I want the biaxial strain in the (010) plane at which the band gap of ZnCd3Se4 (Cm) reaches 0.774 eV, within 0.002 eV. I calculate it with PBE in GPAW 26.7.0. Structural relaxation was done separately, with PBEsol. The available settings are -2, -1, 0, +1 and +2 %, and nothing in between.

Starting point -2 %. Result: 0.779 eV. I started at one end of the available settings and the value was too high. Every remaining setting lies on one side. With -1 % the value is 0.773 eV. That meets the target of 0.774 eV, and I end the search. If interpolated between runs, 0.774 eV falls at about -1.17 %.